Our goal is a volume per atom of 9.52 Å³ for MgGeO3 (Cmcm), within 0.02 Å³, and the setting we can change is the biaxial strain in the (100) plane. We find it by running CHGNet 0.3.0 calculations in the chgnet package. The settings available to us are limited to -1, -0.5, 0, +0.5 and +1 %, so the search has to stay within these values.

The first run, at -1 %, gives 9.35 Å³.

At this point the result is too low. Here a basic fact helps us: stretching a crystal usually gives it more volume. Following it, we choose 0 % for the next run and obtain 9.51 Å³. Because this is within the tolerance, the search is finished after two runs.